We searched 11 crystals of space group P4/mmm for one with a Debye temperature of 414 K, within 10 K. Each candidate was calculated in turn with PET-OMat-S in UPET.

The candidates and their mean nearest-neighbour distance, taken from earlier calculations, are given below.

| candidate | mean nearest-neighbour distance (Å) |
|---|---|
| Ta2CoCu | 2.689 |
| TiCuRu2 | 2.613 |
| La2AlCoO6 | 2.058 |
| TiAl2Pt | 2.703 |
| HfVCN | 2.154 |
| FeRuSi4 | 2.351 |
| ZnAgPt2 | 2.713 |
| RuMo | 2.743 |
| Nb3AlCu2 | 2.780 |
| TaW2Mo | 2.779 |
| Nb3AlRu2 | 2.768 |

Among crystals of space group P4/mmm, a larger mean nearest-neighbour distance mostly goes with a lower Debye temperature, according to earlier results. This trend guided the search.

The first calculation, for Nb3AlCu2, gives 348 K.

The value is too low. The next candidate, Ta2CoCu, has a smaller mean nearest-neighbour distance of 2.689 Å and gives 235 K.

The result for Ta2CoCu moved away from the target, against the rule of thumb. The mean nearest-neighbour distance is not all that counts. To raise the result, we chose FeRuSi4, whose mean nearest-neighbour distance is smaller (2.351 Å). This gives 577 K.

The value is too high. The next candidate, TiCuRu2, has a larger mean nearest-neighbour distance of 2.613 Å and gives 413 K.

This is the crystal that was sought.